# Finding the biaxial strain in the (010) plane at which Cs2PdI2F4 (C2/m) reaches a target band gap

The aim is to find the biaxial strain in the (010) plane at which Cs2PdI2F4 (C2/m) has a band gap of 1.745 eV, to within 0.020 eV. The runs use GLLB-SC in GPAW. The structures come from an earlier relaxation with PBE. The available settings are -1.2, 0, +1.2 and +2.4 %, and no others.

The first run, at 0 %, gives 1.650 eV.

That falls short of the target. A second run at +1.2 % should show the direction, and it gives 1.756 eV. That matches 1.745 eV within the tolerance, so no more runs are needed.